This search finds the biaxial strain in the (001) plane that brings the density of WMoO6 (Pmm2) to 5.83 g/cm³, with a tolerance of 0.01 g/cm³. All runs were done with LDA in SIESTA 5.4.2. Only the settings -4.5, -3, -1.5 and 0 % can be used here, so any value in between has to be judged from these runs.

The first run, at 0 %, gives 5.72 g/cm³. The current value is too low, and stretching a crystal usually lowers its density. This points to −1.5 % as the next setting. The run gives 5.83 g/cm³. That result is close enough to the target, and the search ends.